## A search among films with (0001) faces for a given ionisation energy

Among 9 films with (0001) faces, one with an ionisation energy of 4.84 eV, within 0.10 eV, is sought. Candidates are calculated one at a time with SCAN in VASP. The calculations start from structures relaxed earlier with PBE.

The band gap of each candidate, known from earlier calculations, is listed below.

| candidate | crystal structure | film | band gap (eV) |
|---|---|---|---|
| SnO2(0001) | P3_221 | 6.4 Å | 1.722 |
| Ge3N4(0001) | P6_3/m | 7.8 Å | 0.915 |
| Si3N4(0001) | P6_3/m | 5.9 Å | 2.552 |
| Te(0001) | P3_121 | 6.0 Å | 0.499 |
| Al2O3(0001) | R-3c | 8.7 Å | 5.416 |
| SiO2(0001) | P3_121 | 9.2 Å | 4.128 |
| Ga2O3(0001) | – | 9 Å, Ga at the surface | 3.172 |
| Si(0001) | P6_3/mmc | 12.7 Å, H-capped | 1.015 |
| LuGa3O6(0001) | – | 9 Å, Lu at the surface | 2.092 |

The choice is guided by earlier results for films with (0001) faces, in which the ionisation energy is mostly higher where the band gap is larger.

For Si3N4(0001), the first candidate, the ionisation energy comes out as 6.43 eV. Since the result is too high, Si(0001) is taken next, with its smaller band gap of 1.015 eV. It gives 4.79 eV. The result meets the target of 4.84 eV within the tolerance, so this is the crystal sought.